### La2WMoN6 (Pmm2): lattice parameter c against pressure

For La2WMoN6 (Pmm2), the lattice parameter c depends on the pressure. This search finds the pressure that gives a lattice parameter c of 4.0904 Å, within 0.0200 Å. The calculations are done with PBE in VASP. Only the settings 0, 2.5, 5 and 10 GPa are available for runs.

Run one uses 0 GPa. It yields 4.5863 Å. The value so far is too high. Since pressure usually shortens the lattice parameters, the next setting is taken from the side this points to. That setting is 2.5 GPa. It gives 4.3261 Å.

A linear estimate from the last two runs puts the target near 4.8 GPa. The closest setting that can be used is 5 GPa. It gives 4.1975 Å. The last step went in the right direction but not far enough. The next run goes further, to 10 GPa. It gives 4.0953 Å. The target of 4.0904 Å is reached within the tolerance. The search stops after four runs.